The question here is at which strain along [100] under uniaxial stress the volume per atom of Zr2Ti2CrN5 (Immm) reaches 10.90 Å³, within 0.01 Å³. We answer it with PET-OMat-S calculations in UPET 0.3.1. The settings available for a run are 0, +1.5, +3 and +4.5 %, and nothing in between.

At +1.5 %, the first calculation comes out at 10.73 Å³.

The current result is too low. It is known that stretching a crystal usually gives it more volume, so the search continues with +4.5 %. This gives 10.90 Å³.

Since the value is within the tolerance, the workflow stops at this point.